## Searching crystals of space group P-43m for a chosen minimum optical phonon frequency

Which of 9 crystals of space group P-43m has a minimum optical phonon frequency of 115.5 cm⁻¹, within 9.0 cm⁻¹? We calculate the minimum optical phonon frequency one candidate at a time with r2SCAN in VASP.

From earlier calculations we already know the volume per atom of every candidate. The table collects these values.

```
candidate  volume per atom (Å³)
Si5C3                      12.5
B4Sb3P                     16.3
B4PN3                       7.3
Al4Sb3P                    27.0
Al4PN3                     12.6
Cd4Te3Se                   33.6
Al4SbP3                    22.5
Ga4Sb3P                    26.5
Rb4MoS4                    33.1
```

To choose candidates, we use a trend from earlier results: among crystals of space group P-43m, a larger volume per atom mostly comes with a lower minimum optical phonon frequency.

The search begins with B4PN3 and obtains 499.9 cm⁻¹. The result exceeds the target. Next comes Rb4MoS4, whose volume per atom is larger at 33.1 Å³, and it yields 36.1 cm⁻¹. A linear estimate from the last two results suggests a volume per atom of roughly 28.7 Å³. The closest remaining candidate is Al4Sb3P (27.0 Å³), which yields 76.3 cm⁻¹. Fitting a straight line to the last two results places the target at a volume per atom of about 21.1 Å³. Al4SbP3, at 22.5 Å³, is the closest of those left, and its result is 109.9 cm⁻¹. The search ends with Al4SbP3, which gives 109.9 cm⁻¹ and meets the target of 115.5 cm⁻¹.